The question is which biaxial strain in its plane brings the film height of GaIn2Se4 (single layer) to 10.022 Å, with a tolerance of 0.020 Å. It is answered with PBEsol calculations in GPAW 26.7.0. Results can be obtained for -1.5, 0, +1.5 and +3 %, and for no setting in between or beyond.

A first run at 0 % yields 10.178 Å. A second run at +3 % is needed to establish the direction, since the first value is too high. It gives 9.889 Å. A straight line through the last two runs reaches the target at about +1.6 %. The nearest available setting is +1.5 %, which gives 10.031 Å. This meets the target: at +1.5 %, the result is 10.031 Å, after three runs in total.